# Finding the share of K replaced by Ag that gives K (fcc) a chosen density

Our task is to find the share of K replaced by Ag for which the density of K (fcc) comes to 10.8 g/cm³, allowing a deviation of 0.5 g/cm³. The calculations are done with PET-OMAD-S in UPET. Runs were not possible at arbitrary settings. We could use 0, 25, 50, 75 and 100 % and no others.

A first run at 75 % returns 7.2 g/cm³. We are below the target. To learn which way to go, we need a second run, and at 25 % it gives 2.1 g/cm³. We stepped the wrong way. Going the other way, to 100 %, gives 10.8 g/cm³. This meets the target within the tolerance, and the search stops here. All together, three runs were made.